This section seeks the biaxial strain in the (10-10) plane at which SiSn3O8 (R-3) attains a band gap of 2.206 eV, to within 0.060 eV, using HSE06@PBE as implemented in GPAW. The crystal structures used in these calculations had previously been relaxed with PBE. Calculations are available only at -3, -1.5, 0, +1.5 and +3 %, so the answer can be given only in terms of these settings.

A first calculation at 0 % gives a value of 2.532 eV. With the value too high and only one point available, it is unclear which way the setting should move, so a further run is made at −3 %, where the result is 2.986 eV. Drawing a straight line through the two most recent runs places the target at roughly +2.2 %, so the next run is made at the nearest available setting, +1.5 %, and gives 2.216 eV. This falls within the tolerance around the target of 2.206 eV, so the search closes after three runs.